The question is at which biaxial strain in the (0001) plane the mean nearest-neighbour distance of TaSe2 (P6_3/mmc) equals 2.5800 Å, to within 0.0010 Å. It is answered by PBE+D3(BJ) calculations carried out in VASP. Runs are available only at the following settings: -3.6, -2.4, -1.2 and 0 %.

First run: setting 0 %, result 2.5949 Å. As stretching a crystal usually moves its atoms apart, a value that is too high indicates on which side to continue. The next run uses -1.2 % and yields 2.5877 Å. From a linear estimate the target lies at about -2.5 %. At -2.4 %, the nearest available setting, the value is 2.5803 Å. This is within the tolerance, and the search ends.